Which of 11 crystals that contain cadmium has a transverse speed of sound of 1.617 km/s, within 0.040 km/s? Calculations in UPET with PET-MAD-S 1.6 answer this, one candidate after another. Earlier calculations give the mean nearest-neighbour distance of each candidate. The table lists them.

```
candidate       structure  mean nearest-neighbour distance (Å)
Mg3CdTeSeS2          Pmm2                               2.5379
MgCdHgTe3            P3m1                               2.8180
CaCdF4               Pmmn                               2.3348
Zn4CdSe2S3            R3m                               2.3851
Cd6TeSe3S2             Pm                               2.6095
Ga3InCd2S8             C2                               2.3185
Mg2ZnCd2HgTe6          C2                               2.7471
CdPb2Se3            P-3m1                               2.9739
Cd2AsCl              P3m1                               2.6057
Cd2Si2Sb3P             C2                               2.4733
AlGa2Cd3Sb3Te3         Cm                               2.7094
```

Among crystals that contain cadmium, a larger mean nearest-neighbour distance mostly goes with a lower transverse speed of sound. Earlier results show this. We use it to choose the next candidate.

1. We start with MgCdHgTe3. The calculation gives 1.299 km/s.
2. This result is too low. A crystal with a smaller mean nearest-neighbour distance is tried next. That is Cd6TeSe3S2, with a mean nearest-neighbour distance of 2.6095 Å. It gives 1.676 km/s.
3. The value lies above the target. So the next candidate should have a larger mean nearest-neighbour distance. We take AlGa2Cd3Sb3Te3, whose mean nearest-neighbour distance is 2.7094 Å. The result is 1.945 km/s.
4. The result for AlGa2Cd3Sb3Te3 moved away from the target. This goes against the rule of thumb. So the mean nearest-neighbour distance is not all that counts. The search goes on. Since the result is too high, the next candidate has a larger mean nearest-neighbour distance. It is Mg2ZnCd2HgTe6, whose mean nearest-neighbour distance is 2.7471 Å. The calculation gives 1.646 km/s.

This value is close enough to 1.617 km/s. The search is complete after four runs.